The electron affinity of 9 films that contain oxygen is calculated one by one with PBEsol in SIESTA until one comes within 0.200 eV of 6.076 eV. The calculations start from structures that had been relaxed beforehand with r2SCAN.

For each candidate, the band gap is already known from earlier calculations and is given below.

```
candidate,crystal structure,film,band gap (eV)
BaO2(110),I4/mmm,10.7 Å,2.36
GeO2(100),rutile,11.1 Å,1.94
Na2HfZnO4(010),C2/m,6.3 Å,2.44
ZrSeO(100),P4/nmm,9.1 Å,1.09
Nb2O5(010),Pmmn,12.8 Å,1.23
NaNiO2(100),C2/m,5.0 Å,0.21
Mg5ZnO6(100),C2/m,6.3 Å,3.31
Y2HfO5(001),Cmcm,5.4 Å,2.88
MgZn4O5(110),I4/mmm,6.4 Å,1.32
```

Since earlier results for films that contain oxygen show that those with a larger band gap mostly have a smaller electron affinity, the band gap of each candidate offered a guide to where its electron affinity would lie. The search starts with Y2HfO5(001), which gives an electron affinity of 0.933 eV. The result is too low. Turning to a smaller band gap, the next candidate is ZrSeO(100) (1.09 eV), which gives 4.153 eV. With the value too low, a candidate with a smaller band gap follows. NaNiO2(100), whose band gap is 0.21 eV, gives 6.132 eV. This crystal is the one that was looked for, and the search ends after three runs.